**A wanted band gap for WMoSe2S2 (P-6m2) by adjusting the strain along [1-100] under uniaxial stress**

The question is which strain along [1-100] under uniaxial stress gives WMoSe2S2 (P-6m2) a band gap of 0.803 eV, with a tolerance of 0.005 eV. optB88-vdW calculations in Quantum ESPRESSO settle it. The structures used here had earlier been relaxed with PBE+D3(BJ). Runs are restricted to -2, -1, 0, +1 and +2 %, and the search is confined to these settings.

First, 0 %: the run gives 0.820 eV. That is too high, and one run does not show which way to go, so a second run follows at +1 %. It gives 0.805 eV. This is within the tolerance. The search is complete after two runs.